# Target c-axis lattice thermal conductivity at 300 K within crystals that contain selenium

The search covers 10 crystals that contain selenium. Its aim is a c-axis lattice thermal conductivity at 300 K of 7.9 W/(m K), within 0.3 W/(m K). Each step is one calculation with PET-MAD-S 1.6 in UPET. For each candidate, the mean atomic mass is known in advance:

| candidate | mean atomic mass (u) |
|---|---|
| Mg2Zn3SeS4 (I-4m2) | 45.20 |
| NaInSe2 (R-3m) | 73.94 |
| ZnSe (wurtzite) | 72.18 |
| Ba3SeS2 (P-3m1) | 92.51 |
| MgCdSe2 (P3m1) | 73.66 |
| ZnCd2SeS2 (I-4m2) | 72.22 |
| SiSe2 (I-42d) | 62.01 |
| Zn3Cd3Se2S4 (P3m1) | 68.30 |
| NaNbSe2 (P6_3/mmc) | 68.46 |
| HgAl2Se4 (I-4) | 81.49 |

For crystals that contain selenium, the mean atomic mass and the c-axis lattice thermal conductivity at 300 K tend to move in opposite directions. A higher mean atomic mass usually means a lower c-axis lattice thermal conductivity at 300 K. The search uses this pattern.

For NaInSe2, the first candidate, the c-axis lattice thermal conductivity at 300 K is 1.2 W/(m K). The value is too low. The search moves to a lower mean atomic mass. For SiSe2, with 62.01 u, the result is 7.9 W/(m K). With this result the search is complete after two runs. This crystal is the answer.